The aim is the pressure that brings the lattice parameter c of Sn2TeSe2S (P3m1) to 11.9759 Å within 0.0500 Å. The calculations use LDA in CP2K. Calculations are available only at 0, 2, 4 and 6 GPa.

The calculation at 0 GPa, the starting point, gives 12.0669 Å.
The value so far is too high. Since pressure usually shortens the lattice parameters, the next run used 2 GPa, which gave 11.8171 Å.
The target of 11.9759 Å lies between the results for 0 GPa and 2 GPa, which are neighbouring settings, but neither is within the tolerance. The closer one is 0 GPa, with 12.0669 Å. Linear interpolation between the two reaches the target at about 0.7 GPa.